The search covers 12 crystals of space group I-4. Its aim is a minimum direct gap of 3.831 eV, within 0.300 eV. Each step is one calculation with GLLB-SC in GPAW. The structures used here come from an earlier relaxation with PBEsol.

The candidates and their known mean atomic masses are listed below.

```
candidate   mean atomic mass (u)
Si4PbC5                       38
TiSnS4                        49
Mg5Te4Se                      71
CdGePbS4                      74
AlInCu2Se4                    73
CdGePbTe4                    129
Ge5SnN8                       42
AlAsO4                        28
Cu2ZnSnS4                     55
BeSO4                         18
Zr2HfGeO8                     47
Ga2CdSe4                      81
```

The choice of candidate follows a rule for crystals of space group I-4. In earlier results, a higher mean atomic mass mostly came with a smaller minimum direct gap. Candidate one is CdGePbTe4. The calculated value is 1.201 eV. This is below the target. The next candidate should have a lower mean atomic mass. The choice is Ga2CdSe4 (81 u), which gives 2.525 eV. The last two results, joined by a straight line, suggest a mean atomic mass of about 34 u. Among those left, Si4PbC5 (38 u) is closest, and it gives 3.716 eV. The crystal matches the target within the tolerance. No further candidates are needed.